For Li2O (antifluorite), the share of Li replaced by Na is varied until the volume per atom comes to 14.566 Å³, within 0.300 Å³. The calculations use MACE-MPA-0 in MACE 0.3.16. Calculations are limited to 0, 37.5, 62.5, 75 and 100 %.

Starting at 75 % gives 13.319 Å³. Too low. To find the direction, a second run follows at 62.5 %, giving 12.609 Å³.

The last two results, joined by a straight line, reach the target at about 97 %. At 100 %, the nearest available setting, the result is 14.559 Å³. That meets the target of 14.566 Å³. Search complete.

The runs are summarized below in the order in which they were performed.

\begin{tabular}{lr}
\hline
share replaced (\%) & volume per atom (Å³) \\
\hline
75 & 13.319 \\
62.5 & 12.609 \\
100 & 14.559 \\
\hline
\end{tabular}